This search looked for a crystal among 10 crystals that contain cadmium with an effective electron mass of 0.58 mₑ, within 0.02 mₑ. The effective electron mass was computed one candidate at a time, with mBJ in VASP 6.6.1. For the geometry, structures that had previously been relaxed with PBEsol were used. The following table gives the minimum direct gap of the candidates, which had been calculated earlier.

<table>
<tr><th>candidate</th><th>minimum direct gap (eV)</th></tr>
<tr><td>Mg2Zn3CdS6 (P3m1)</td><td>3.343</td></tr>
<tr><td>BeCdF4 (Cmmm)</td><td>7.618</td></tr>
<tr><td>Na2CdSe2 (Ibam)</td><td>2.897</td></tr>
<tr><td>MgCdSn2O4 (Pm)</td><td>1.774</td></tr>
<tr><td>Zn2CdS3 (P3m1)</td><td>2.970</td></tr>
<tr><td>Cd5Se2S3 (R3m)</td><td>2.121</td></tr>
<tr><td>Zn3Cd2S5 (R3m)</td><td>2.983</td></tr>
<tr><td>Cd2SeSO8 (Amm2)</td><td>5.310</td></tr>
<tr><td>ZnCd4Te5 (R3m)</td><td>1.828</td></tr>
<tr><td>CdPb3Se3S (R3m)</td><td>1.107</td></tr>
</table>

Among crystals that contain cadmium, a larger minimum direct gap had mostly come with a larger effective electron mass in earlier results, so this trend was followed when picking candidates.

1. The search began with MgCdSn2O4. Its effective electron mass came out as 0.52 mₑ.
2. Since the result was below the target, I moved to a larger minimum direct gap and took Cd5Se2S3 (2.121 eV). This gave 0.21 mₑ.
3. The result for Cd5Se2S3 did not follow the rule of thumb and moved away from the target. Other factors besides the minimum direct gap must have played a part, and the search went on. Because the result was too low, the search turned to a larger minimum direct gap. BeCdF4, with a minimum direct gap of 7.618 eV, gave 0.70 mₑ.
4. This was too high, so a crystal with a smaller minimum direct gap was chosen next: Cd2SeSO8, whose minimum direct gap was 5.310 eV. It gave 0.59 mₑ.

This matched the target of 0.58 mₑ, and the search was stopped.